The question for this part of the work was at what share of Zn replaced by Mg the mean nearest-neighbour distance of Zn3CdTe2Se2 (Cmm2) comes to 2.58 Å, within 0.01 Å. We answered it with PBE calculations in VASP 6.6.1. Only the settings 0, 33.3, 66.7 and 100 % were available for runs, and no values between them have been computed.

We began at 33.3 % and obtained 2.60 Å. Since the value was above the target and one run alone gave no indication of direction, we tried 100 % next and obtained 2.68 Å. Since the previous step led away from the target, the next run was placed on the opposite side, at 0 %, giving 2.58 Å. Since this is within the tolerance, the search was complete.